At which pressure does the lattice parameter c of Zr3HfO8 (R-3m) reach 34.56 Å, within 0.04 Å? Calculations with PET-OMat-S in UPET are used to find out. Only the settings 0, 5, 10 and 20 GPa can be computed.

The first run, at 0 GPa, gives 35.37 Å. The current result is too high, and pressure usually shortens the lattice parameters. This points to 5 GPa as the next setting. The run there gives 35.13 Å. A straight line through the last two runs reaches the target at about 16.9 GPa. The nearest available setting is 20 GPa, which gives 34.54 Å. This is within the tolerance, and the search ends.